In search of the right share of Lu replaced by Al: the volume per atom of LuYO3 (P3m1)

Calculations with PBEsol, performed in VASP 6.6.1, are used to locate the share of Lu replaced by Al at which LuYO3 (P3m1) has a volume per atom of 12.02 Å³, within 0.10 Å³. Calculations are available only at the following settings: 0, 33.3, 66.7 and 100 %.

The first run, at 33.3 %, gives 12.74 Å³.
Because the value is above the target and its trend is not yet known, the next run is placed at 100 %. It gives 11.81 Å³.
With the target enclosed by the runs at 33.3 % and 100 %, the search continues at 66.7 % and obtains 12.42 Å³.
No setting met the target. The results at 66.7 % and 100 %, which are neighbouring settings, bracket 12.02 Å³, yet neither lies within the tolerance. The closer of the two is 100 %, at 11.81 Å³, and a straight-line interpolation between them reaches the target near 89 %.